Screening crystals of two elements for a given volume per atom

Which of the 12 crystals of two elements has a volume per atom within 1.00 Å³ of 14.83 Å³? I calculated the candidates in turn with rev-vdW-DF2, using VASP 6.6.1. The mean atomic mass is already known for all candidates:

| candidate | mean atomic mass (u) |
|---|---|
| P4S5 (P2_1/m) | 31.58 |
| YCl (wurtzite) | 62.18 |
| Si5Pb3 (P3m1) | 95.25 |
| TiS2 (P6_3mc) | 37.33 |
| GaI (C2/m) | 98.31 |
| WC (rock salt) | 97.93 |
| PbI2 (P3m1) | 153.67 |
| MnS2 (Pnnm) | 39.69 |
| PbBr2 (R-3m) | 122.34 |
| ScCl (R-3m) | 40.20 |
| AlPt (CsCl type) | 111.03 |
| NiB (Cmcm) | 34.75 |

The choice of the next candidate is guided by earlier results for crystals of two elements, in which a higher mean atomic mass mostly coincided with a larger volume per atom. For the first candidate, WC, the volume per atom comes out as 10.45 Å³. That is too low, so the next candidate should have a higher mean atomic mass: AlPt, at 111.03 u. It gave 14.58 Å³. With this result, the crystal sought has been found, after two runs.